Which of 11 crystals with the half-Heusler structure has a band gap of 1.261 eV, give or take 0.040 eV? To answer this, we calculate the band gap of one candidate after another, using AM05 in Quantum ESPRESSO 7.5.

From earlier calculations we know the formation energy of each candidate, and these values are collected in the table that follows.

```
candidate  formation energy (eV/atom)
NaZnAs                          -0.21
VFeBi                            0.19
ZrPdSi                          -0.82
ZrCoSb                          -0.79
VRuSb                           -0.18
VFeSb                           -0.24
ZnAuAs                           0.11
ZrCoAs                          -0.90
TiPdSi                          -0.70
VFeP                            -0.79
ZrCoBi                          -0.46
```

We can guide the search with a trend seen in earlier results for crystals with the half-Heusler structure: where the formation energy is higher, the band gap is mostly smaller.

1. The first candidate is NaZnAs, and the calculation gives 0.000 eV.
2. Since we are below the target, the next candidate should have a lower formation energy. We choose ZrCoAs, whose formation energy is -0.90 eV/atom, and get 1.246 eV.

With this result the search is over, because this crystal is the one being sought.